Calculations with RPBE in VASP 6.6.1 were used to find at which biaxial strain in the (0001) plane the mean nearest-neighbour distance of Al3Ir (P6_3/mmc) came to 2.5219 Å, within 0.0020 Å. The settings open to the runs were limited to -4.5, -3, -1.5 and 0 %.

At 0 %, the first result was 2.5351 Å. The value so far was too high. Since stretching a crystal usually moves its atoms apart, the next run used -1.5 %, which gave 2.5227 Å. That value was close enough to 2.5219 Å, and the search stopped there, having taken two runs.